We search among 12 crystals of space group P3m1 for one whose minimum direct gap equals 1.130 eV to within 0.070 eV. Each candidate is calculated in turn, using optB88-vdW in VASP. The structures used here were not relaxed with the same method but had been relaxed beforehand with PBE.

Below, the candidates are listed together with their mean atomic mass, which is already known.

<table>
<tr><th>candidate</th><th>mean atomic mass (u)</th></tr>
<tr><td>Sc2Al3BN6</td><td>22.14</td></tr>
<tr><td>Zn5CdSe3S3</td><td>64.37</td></tr>
<tr><td>Si4SnC5</td><td>29.11</td></tr>
<tr><td>MgZnSeS</td><td>50.18</td></tr>
<tr><td>Be2CdHgTe4</td><td>105.18</td></tr>
<tr><td>ZnCdSeS</td><td>72.21</td></tr>
<tr><td>Al3In2BN6</td><td>33.79</td></tr>
<tr><td>Si7Ge5</td><td>46.65</td></tr>
<tr><td>Si5Ge</td><td>35.51</td></tr>
<tr><td>ZnCdTe2</td><td>108.25</td></tr>
<tr><td>Be2CdHgSe4</td><td>80.86</td></tr>
<tr><td>Be2CdHgS4</td><td>57.41</td></tr>
</table>

For crystals of space group P3m1, earlier results suggest that the mean atomic mass and the minimum direct gap tend to move in opposite directions: a higher mean atomic mass mostly comes with a smaller minimum direct gap. This guides the choice of candidates.

The search begins with ZnCdTe2, which yields 0.529 eV.

Since the value lies below the target, we turn to a crystal with a lower mean atomic mass, namely Be2CdHgSe4 with 80.86 u, and obtain 0.534 eV.

Being below the target, the result points toward a lower mean atomic mass, so we calculate Be2CdHgS4 (57.41 u) and find 1.113 eV.

With that, the search is over, since this crystal matches the target within the tolerance after three runs.